In this exercise, the band gap of 11 crystals of space group P1 is calculated one candidate at a time, using PBE+D3 in GPAW 26.7.0, until one comes within 0.20 eV of 4.71 eV. The crystal structures had been relaxed with PBE before these calculations were carried out.

We already know the mean atomic mass of all the candidates. The values are listed below.

```
candidate	mean atomic mass (u)
Si3GeN4O2	24.5
Si2GeSn3Se12	79.6
SiGe3N4O2	33.4
AlGa3In2As3P3	65.3
AlInP6O18	23.7
Al7Sb2As2P3	48.2
AlGa3In2As5P	72.6
GeSnSb4Te8	121.4
Si2GeSn3S12	48.3
AlGaIn2Sb4	101.7
Si2GeSn3O12	37.6
```

Previous work on crystals of space group P1 shows that a higher mean atomic mass mostly comes with a smaller band gap, which gives us a sensible order in which to try the candidates.

For Al7Sb2As2P3, the first candidate, the calculated band gap is 1.31 eV.

The result is below the target, so we move to a crystal with a lower mean atomic mass. We choose AlInP6O18 (23.7 u), which gives 4.71 eV.

That is within the tolerance, so the search ends here after two runs.